# Adjusting the biaxial strain in the (001) plane until CrFeCo2N4 (Cm) has the required volume per atom

Which biaxial strain in the (001) plane puts the volume per atom of CrFeCo2N4 (Cm) at 9.43 Å³, within 0.01 Å³? Calculations with MACE-MPA-0 in MACE settle it. Runs are only available at -1.5, -1, -0.5 and 0 %.

First run at -1.5 %, result 9.38 Å³. Stretching a crystal usually gives it more volume. With the current value too low, that points to -0.5 %, and the run there gives 9.48 Å³. The last two runs, joined by a straight line, put the target near -1.00 %. The closest available, -1 %, gives 9.43 Å³. That is within the tolerance, so the search stops here.

All runs, in the order they were made:

| strain (%) | volume per atom (Å³) |
|---|---|
| -1.5 | 9.38 |
| -0.5 | 9.48 |
| -1 | 9.43 |